**Matching a desired bulk modulus within a set of crystals that contain titanium**

Among 10 crystals that contain titanium, one with a bulk modulus of 128.40 GPa (tolerance 4.00 GPa) is sought. Candidates are calculated one after the other with MACE-MPA-0 in MACE 0.3.16.

The table below gives the volume per atom of the candidates, as obtained in earlier calculations.

| candidate | volume per atom (Å³) |
|---|---|
| LuTiSeO6 (P312) | 12.007 |
| Sr2TiSnO6 (Fm-3m) | 12.996 |
| Ti5C2N3 (Immm) | 9.789 |
| Ti2GeSnO6 (P4/mmm) | 12.017 |
| BaSr2Ti3O9 (P-3m1) | 12.550 |
| HfTi2V2N5 (R3m) | 9.723 |
| ZrTi5C2N2 (C2) | 12.156 |
| Lu2Ti2O7 (Fd-3m) | 11.476 |
| TiNbNi4 (F-43m) | 12.908 |
| TiVSi4 (Amm2) | 13.489 |

The choice of candidates is guided by earlier results for crystals that contain titanium, in which a larger volume per atom mostly came with a lower bulk modulus.

The search begins with Lu2Ti2O7. Its calculated bulk modulus is 197.35 GPa. To bring the value down, we go to a larger volume per atom. The candidate Sr2TiSnO6, at 12.996 Å³, gives 153.43 GPa. This is too high, so a crystal with a larger volume per atom is next: TiVSi4, whose volume per atom is 13.489 Å³. It gives 126.03 GPa. This crystal therefore meets the requirement, which completes the search.